## A target density among crystals that contain silicon

The question was which of 12 crystals that contain silicon reaches a density of 4.763 g/cm³ within 0.100 g/cm³, and we answered it by calculating one candidate at a time with MACE-MPA-0 in MACE. The candidates and their known mean atomic mass are as follows.

| candidate | structure | mean atomic mass (u) |
|---|---|---|
| ZrNbSiC | R3m | 56.06 |
| Ta3Al2SiC5 | P1 | 62.27 |
| Hf4TiSiGeSnO16 | Pmmm | 51.55 |
| TiMoSi2Ge2 | C2 | 57.54 |
| Co3Ni2Si10 | C2/m | 38.34 |
| Ni2SiGe | P4/mmm | 54.53 |
| CuSiH2O4 | Pm | 19.71 |
| TmCo2Si2 | I4/mmm | 68.59 |
| SiGe2Sn | P3m1 | 73.01 |
| ZrTi6TaSi8 | Pmm2 | 49.00 |
| Y2HfSiO7 | Cm | 45.13 |
| Hf2Si6GeC7 | P3m1 | 42.64 |

Among crystals that contain silicon, a higher mean atomic mass has mostly gone with a higher density in earlier results, and this guides which candidate to try.

We started with Hf4TiSiGeSnO16, which gives 7.481 g/cm³. The value is above the target, and the next candidate therefore has a lower mean atomic mass. For CuSiH2O4, with 19.71 u, the result is 4.113 g/cm³. Too low, so a higher mean atomic mass was needed next. Co3Ni2Si10, with a mean atomic mass of 38.34 u, yields 4.858 g/cm³. This is within the tolerance, so the crystal sought has been found after three runs.